Sought here is the thickness of a film with (110) faces at which CsCl (CsCl type) attains a band gap of 4.430 eV, within 0.004 eV, as calculated with revPBE in GPAW 26.7.0. Structural relaxation preceded the calculations and was done with PBEsol. For this search, the permitted settings are 8.6, 11.5, 14.4 and 17.3 Å and no others.

At 11.5 Å, the first run gives 4.416 eV.

With the value below the target and only one run so far, a second run at 14.4 Å is needed. It yields 4.428 eV.

The target of 4.430 eV is met within the tolerance, and no further runs are needed.